The question is at which pressure the volume per atom of Al3NiPt (P3m1) reaches 13.9 Å³, within 0.1 Å³. I answered it with TPSS calculations in VASP 6.6.1. The settings available to me are 0, 4, 8, 12 and 16 GPa, and nothing in between.

The first run, at 0 GPa, gives 14.9 Å³. The current value is too high. The relevant fact here is that pressure lowers the volume per atom. Following it, the next setting is 4 GPa. That run gives 14.5 Å³. That step went the right way but not far enough. So I went further, to 8 GPa. It gives 14.2 Å³. A straight line through the last two runs reaches the target at about 12.0 GPa. The nearest available setting is 12 GPa, which gives 13.9 Å³. That result meets the target within the tolerance. No further runs are needed.